**Finding the strain along [001] under uniaxial stress at which TaFePb2O6 (Fm-3m) reaches a target density**

In this protocol the strain along [001] under uniaxial stress is varied until the density of TaFePb2O6 (Fm-3m), calculated with PET-OMat-S in UPET, matches 9.88 g/cm³ within 0.01 g/cm³. Only the settings -3, -2, -1 and 0 % are admissible in the runs, which means that the search proceeds over these values alone.

At -1 %, the starting point of the search, the result is 9.82 g/cm³.
As the current result is too low and stretching a crystal usually lowers its density, the search continues on the side this indicates, with -2 %. That run gives 9.85 g/cm³.
The linear estimate from the last two runs places the target at roughly -3.0 %, so the next run is made at -3 %, the nearest setting available. It gives 9.88 g/cm³.
This lies within the tolerance around the target of 9.88 g/cm³, so the search ends here after three runs.